**Selection of films that contain zinc by electron affinity**

The question considered here is which of 9 films that contain zinc has an electron affinity of 4.09 eV, within 0.06 eV. The electron affinity is calculated for one candidate at a time with PBE in VASP. The table below gives, for each candidate, the band gap obtained in earlier calculations.

```json
[
  {"candidate": "ZnO(001)", "crystal structure": "rock salt", "film": "10.8 Å", "band gap (eV)": 0.7},
  {"candidate": "Zn2CdO3(010)", "crystal structure": "Imm2", "film": "20.4 Å", "band gap (eV)": 0.5},
  {"candidate": "MgZnO2(100)", "crystal structure": "Pmn2_1", "film": "6.6 Å", "band gap (eV)": 2.2},
  {"candidate": "ZnHgTeS(11-20)", "crystal structure": "P3m1", "film": "6.5 Å", "band gap (eV)": 1.4},
  {"candidate": "ZnCd2SeS2(010)", "crystal structure": "Imm2", "film": "6.2 Å", "band gap (eV)": 1.5},
  {"candidate": "ZnSe(110)", "crystal structure": "zinc blende", "film": "14.2 Å", "band gap (eV)": 1.6},
  {"candidate": "ZnSnO3(100)", "crystal structure": "C2/m", "film": "19.0 Å", "band gap (eV)": 0.5},
  {"candidate": "ZnGeP2(110)", "crystal structure": "I-42d", "film": "5.8 Å", "band gap (eV)": 0.3},
  {"candidate": "ZnGeN2(100)", "crystal structure": "Pna2_1", "film": "13.8 Å", "band gap (eV)": 1.0}
]
```

For films that contain zinc, previous results indicate that the electron affinity is mostly smaller where the band gap is larger. The choice of the next candidate is based on this trend.

For Zn2CdO3(010), the first candidate, the calculation yields 5.57 eV. The value lies above the target. The search therefore turns to ZnSe(110), whose band gap of 1.6 eV is larger, and obtains 4.10 eV. The search thus ends with this crystal, whose value matches the target of 4.09 eV within the tolerance.